A series of PBE calculations in the unnamed plane-wave code was undertaken to establish the shear strain ε_xy at which the energy above the undeformed crystal of TiC (rock salt) lies within 0.4 meV/atom of 4.6 meV/atom. The runs are restricted to +0.29, +0.57, +0.86, +1.14, +1.43, +1.71 and +2 %, and no other settings are available.

The initial run was made at +1.14 % and produced 2.8 meV/atom. It is established that the energy rises as the crystal is deformed further. Given that the value so far is too low, the next setting to examine is +1.43 %, and its result is 4.4 meV/atom. This value agrees with the target of 4.6 meV/atom within the tolerance, and the search ends here.